The strain along [001] under uniaxial stress is to be found at which TiAl (P4/mmm) has a uniaxial stress of −1.1 GPa, within 0.1 GPa. Calculations are done with PBEsol in the unnamed plane-wave code. Calculations are possible at -1, -0.5, +0.5 and +1 % and at no other setting.

The search begins at +0.5 %, which gives 0.6 GPa. The value so far is too high. Since more stretching needs more tensile stress, −1 % was run next. It gave −1.2 GPa. The target of −1.1 GPa is met within the tolerance. The search is complete after two runs.